At which biaxial strain in the (001) plane does the volume per atom of Al3Co2Cu (C2/m) come to 12.364 Å³, within 0.030 Å³? This is answered with PBE in VASP. The available runs are limited to -3.6, -2.4, -1.2 and 0 %.

The first run, at 0 %, gives 12.745 Å³.

The next run uses -1.2 % and gives 12.547 Å³. This choice follows from the last result, which was too high, and from the fact that stretching a crystal usually gives it more volume.

By a linear estimate from the last two runs, the target lies at about -2.3 %. The next run is at -2.4 %, the closest setting. It gives 12.367 Å³.

This is within the tolerance. The search ends here.